**Using biaxial strain in the (110) plane to adjust the minimum direct gap of Zn4Si3GeN8 (P-4)**

The goal is a minimum direct gap of 3.22 eV for Zn4Si3GeN8 (P-4), with a tolerance of 0.01 eV. We vary the biaxial strain in the (110) plane and calculate each case with vdW-DF-C09 in SIESTA 5.4.2. These results rest on structures relaxed with r2SCAN, which is another method than the one used here. Only a fixed set of settings can be run: -0.8, 0, +0.8 and +1.6 %.

A first calculation at 0 % gives 3.15 eV. This falls short of the target. A single run cannot tell us which way to move, so we add a run at +1.6 %. It gives 2.99 eV. A linear estimate from the last two runs puts the target at about -0.70 %. The closest setting we can use is -0.8 %, and it gives 3.22 eV. This meets the target of 3.22 eV within the tolerance. The search took three runs.